## Dependence of the Young's modulus of MgO (rock salt) on pressure

Calculations with PBE in VASP 6.6.1 are used to identify the pressure that brings the Young's modulus of MgO (rock salt) to 286.47 GPa, within 1.00 GPa. For this purpose, computations are limited to the values 0, 1.5, 3 and 4.5 GPa.

The search begins at 1.5 GPa, where the result is 295.48 GPa. This value is too high, and a single run does not indicate in which direction to proceed. A second run is therefore made at 4.5 GPa, giving 313.27 GPa. According to a linear estimate from the last two runs, the target lies at about 0.0 GPa. The calculation is carried out at 0 GPa, the nearest available setting, and produces 286.31 GPa. The target is thereby reached within the tolerance, and the search closes after three runs.

All of the runs are collected below, in the sequence in which they were made.

```
pressure (GPa)  Young's modulus (GPa)
1.5                            295.48
4.5                            313.27
0                              286.31
```